Among 12 crystals with the Heusler structure that contain silicon, the search looks for a maximum zone-centre phonon frequency without LO shift of 171.84 cm⁻¹, within 6.00 cm⁻¹. Each candidate is calculated in turn with PET-OMat-S in UPET 0.3.1.

Known volume per atom of the candidates, from earlier calculations, is listed below.

```
candidate,volume per atom (Å³)
Co2RuSi,11.94
Ni2AgSi,12.59
V2FeSi,12.47
Mn2ReSi,11.92
VCo2Si,11.40
Ru2ReSi,13.93
CrCo2Si,11.20
TaNbSi2,15.75
MnAg2Si,16.26
MgIr2Si,13.70
FeCo2Si,11.08
Co2NiSi,10.68
```

Earlier results show a pattern for crystals with the Heusler structure that contain silicon. Those with a larger volume per atom mostly have a lower maximum zone-centre phonon frequency without LO shift, which guides the next pick.

First: CrCo2Si, with a maximum zone-centre phonon frequency without LO shift of 303.31 cm⁻¹.

That is too high, so a crystal with a larger volume per atom is next: TaNbSi2, at 15.75 Å³. It gives 254.70 cm⁻¹.

Too high. Next comes MnAg2Si, with a larger volume per atom of 16.26 Å³, giving 173.80 cm⁻¹.

The match to 171.84 cm⁻¹ identifies this crystal as the one sought. Three runs were made in all.